### Searching crystals that contain barium for a target entropy at 298 K

Goal: find, among 9 crystals that contain barium, a crystal whose entropy at 298 K is 37.2 J/(K·mol of atoms) within 0.4 J/(K·mol of atoms). Calculations use PET-OMAD-S in UPET 0.3.1, one candidate at a time. From earlier runs, the mean nearest-neighbour distance of each candidate is as follows.

```
candidate,mean nearest-neighbour distance (Å)
Ba2CuBrO2 (R-3m),2.32
BaZn2Si2 (I4/mmm),2.67
Ba2Mg4BiAs3 (Cm),2.84
Ba2SeS (P4/mmm),3.23
Ba2Mg4SbAs3 (Cm),2.83
Ba2Mg4Sb3As (Cm),2.92
BaSr3F8 (Pm-3m),2.52
BaH2 (fluorite),2.70
BaCaS2 (P4/mmm),3.03
```

Earlier results for crystals that contain barium show that those with a larger mean nearest-neighbour distance mostly have a higher entropy at 298 K. This guides the choice among the candidates.

BaZn2Si2 is calculated first and gives 34.3 J/(K·mol of atoms). Since this falls short, a candidate with a larger mean nearest-neighbour distance is chosen: Ba2Mg4SbAs3 (2.83 Å), which returns 36.4 J/(K·mol of atoms). The linear estimate from the last two results is a mean nearest-neighbour distance of about 2.89 Å. Of the crystals left, Ba2Mg4Sb3As, at 2.92 Å, is nearest, and it gives 38.7 J/(K·mol of atoms). A linear estimate from the last two results places the target near a mean nearest-neighbour distance of 2.86 Å. The closest remaining candidate is Ba2Mg4BiAs3 (2.84 Å), which gives 37.5 J/(K·mol of atoms). Close enough to 37.2 J/(K·mol of atoms). This crystal is the one, found after four runs.